### Adjusting biaxial strain in the (001) plane to reach a given volume per atom in HfCo2Si2 (I4/mmm)

For HfCo2Si2 (I4/mmm), the biaxial strain in the (001) plane giving a volume per atom of 12.81 Å³, within 0.03 Å³, is located through PBEsol calculations in VASP. Runs are possible only at -1.6, -0.8, 0, +0.8 and +1.6 %.

Run 1 is at +0.8 %: 13.08 Å³. The value is too high. Since stretching a crystal usually gives it more volume, the next run uses 0 %, which gives 12.96 Å³. A straight-line estimate gives about −1.00 %. The nearest setting, −0.8 %, yields 12.83 Å³. This is close enough to 12.81 Å³. The search is complete.